Calculations with PBEsol, performed with Quantum ESPRESSO 7.5, are used to establish at which biaxial strain in the (001) plane the mean nearest-neighbour distance of AlGaNiRu (P4mm) comes to 2.5205 Å within 0.0020 Å. The settings open to calculation are restricted to -3, -2, -1 and 0 %.

The search is begun at 0 %, where 2.5314 Å is obtained. The value obtained so far is too high. Since stretching a crystal usually moves its atoms apart, the next run is made at -2 %, which gives 2.5091 Å.

If the last two runs are joined by a straight line, the target is reached at about -1.0 %. The nearest setting that can be used is -1 %, where the value is 2.5201 Å. Since this falls within the tolerance, the search is complete, three runs having been made.